This section records a search for the pressure at which the mean nearest-neighbour distance of InAlSb2 (P-4m2) equals 2.664 Å to within 0.005 Å. All runs used r2SCAN in VASP 6.6.1. My runs can be set up at 0, 2, 4 and 8 GPa and nowhere else.

I started at 0 GPa, which gives 2.726 Å. So far the value is too high. Since pressure usually brings the atoms closer together, I moved to 2 GPa, which gives 2.692 Å. Taking the last two runs and joining them by a straight line gives about 3.6 GPa for the target. Running 4 GPa, the closest available, gives 2.663 Å. The result meets the target of 2.664 Å within the tolerance, so the search ends after three runs.